To establish the biaxial strain in the (001) plane at which the volume per atom of Au (fcc) equaled 16.96 Å³ to within 0.01 Å³, a series of PBEsol calculations was run in CP2K. Only the settings -2.25, -1.5, -0.75 and 0 % were available for the calculations.

The starting point was −1.5 %, with a result of 16.89 Å³.

The value obtained so far was too low. Since stretching a crystal usually gives it more volume, the search moved to 0 %, which gave 16.96 Å³. This met the target of 16.96 Å³ within the tolerance, completing the search after two runs.